Task: find the biaxial strain in the (0001) plane at which the volume per atom of WMoTe2Se2 (P-6m2) reaches 23.1 Å³, within 0.1 Å³. Each run calculates the volume per atom with r2SCAN+D3(BJ) in VASP. Each run must use one of the following settings: -0.75, 0, +0.75 and +1.5 %.

Run 1 at +1.5 %: 23.4 Å³. With the value too high, the search moves toward 0 % because stretching a crystal usually gives it more volume. That run gives 22.8 Å³. The linear estimate from the last two runs is about +0.75 %. The next run uses the nearest available setting, +0.75 %, and gives 23.1 Å³. The result lies within the tolerance of the target, and the search stops after three runs.